The task is to find the biaxial strain in the (0001) plane that puts the volume per atom of Ti2BrN (P-6m2) at 13.56 Å³, with a tolerance of 0.05 Å³. We calculate with PBE, using Quantum ESPRESSO 7.5. The available settings are -2, -1, 0, +1 and +2 %. There are no runs at any other setting.

We start at 0 %. That gives 13.78 Å³. The value so far is too high. Since stretching a crystal usually gives it more volume, the next setting to try is -1 %, on the side that this points to. It gives 13.56 Å³. This lies within the tolerance of the target, and the search is done.